**PbSe (single layer): band gap against share of Se replaced by S**

Which share of Se replaced by S brings the band gap of PbSe (single layer) to 2.258 eV? We accept results within 0.030 eV. Each run is done with GPAW 26.7.0 at the HSE06@PBE level. Before these calculations, all structures had been relaxed with PBEsol. Runs are only possible at 0, 25, 50, 75 and 100 %.

Starting point: 25 %. This gives 1.689 eV.

The value is below the target. To find the direction, a second run is made at 50 %. The result is 1.818 eV.

The last step went the right way but not far enough. The next run is further on, at 100 %. It gives 2.271 eV.

This meets the target. At 100 %, the value is 2.271 eV, after three runs in total.

Below is a record of each run. The first row is the first run made.

| share replaced (%) | band gap (eV) |
|---|---|
| 25 | 1.689 |
| 50 | 1.818 |
| 100 | 2.271 |